**The strain along [110] under uniaxial stress at which Mg2ZnCdO4 (P-4m2) reaches a target uniaxial stress**

At which strain along [110] under uniaxial stress does the uniaxial stress of Mg2ZnCdO4 (P-4m2) come to -1.127 GPa, within 0.100 GPa? We determine this with PET-OMat-S in UPET 0.3.1. Only the settings -2, -1, +1 and +2 % are open to calculation.

We start at +2 % and obtain 1.283 GPa. So far the result is too high, and more stretching needs more tensile stress. The search therefore continues with -1 % and obtains -0.541 GPa. A linear estimate from the last two runs places the target near -2.0 %. We run at -2 %, the closest setting available, and obtain -1.073 GPa. The result meets the target within the tolerance, and the search stops after three runs.